Goal: find the biaxial strain in the (010) plane at which the band gap of Ga8GeSnO16 (P-1) equals 2.192 eV to within 0.010 eV. Method: PBEsol+D3 calculations in SIESTA. All structures had first been relaxed with r2SCAN. The properties were then calculated with another method. The available settings are -3, -2, -1 and 0 %. Values between them cannot be run.

The first run, at −3 %, gives 2.274 eV. The result of the first run, made at the edge of the range of settings, was above the target. This leaves settings on one side only. Of these, −1 % is run next, with the result 2.118 eV. A linear estimate from the last two runs puts the target near −1.9 %. We use the closest available setting, −2 %. It gives 2.198 eV. This lies within the tolerance around the target, and the search is complete after three runs.